Suppose we want a crystal with a lattice parameter a of 3.9166 Å, give or take 0.0900 Å, among 16 crystals with the rock-salt structure. We calculate the lattice parameter a of the candidates one by one with PBE, using VASP. To guide the search, we can use the mean atomic mass of each candidate, which is already known and given in the table.

| candidate | mean atomic mass (u) |
|---|---|
| NiSb | 90 |
| VH | 26 |
| MnN | 34 |
| NbC | 52 |
| NaBr | 51 |
| LaN | 76 |
| AlP | 29 |
| GdBi | 183 |
| NaI | 75 |
| PbS | 120 |
| ScTe | 86 |
| CaSe | 60 |
| RbH | 43 |
| GaBi | 139 |
| FeSi | 42 |
| SnP | 75 |

A useful guide here comes from earlier results for crystals with the rock-salt structure. In these, a higher mean atomic mass is mostly found together with a larger lattice parameter a, and we chose candidates accordingly.

We start with FeSi. Its lattice parameter a is 4.7107 Å. Since we are above the target, we look for a lower mean atomic mass. For VH it is 26 u, and the result is 3.9457 Å. This is the crystal we were looking for, so the search ends here after two runs.